# A worked example: setting the ionisation energy of SiGe (zinc blende) through the thickness of a hydrogen-capped film with (110) faces

This section shows how the thickness of a hydrogen-capped film with (110) faces needed for an ionisation energy of 5.374 eV in SiGe (zinc blende) can be found by calculation. We accept a deviation of 0.030 eV and use HSE06@PBE in GPAW. It should be mentioned that the crystal structures were taken from an earlier relaxation with r2SCAN. Only the settings 4, 9.9, 15.9 and 21.8 Å are available for the calculations.

To begin with, we try 9.9 Å, and the result is 4.853 eV. We are below the target, and from one result we cannot yet tell the direction. We therefore calculate at 4 Å as well, with the result 5.392 eV. The result meets the target of 5.374 eV within the tolerance, and no further runs are needed.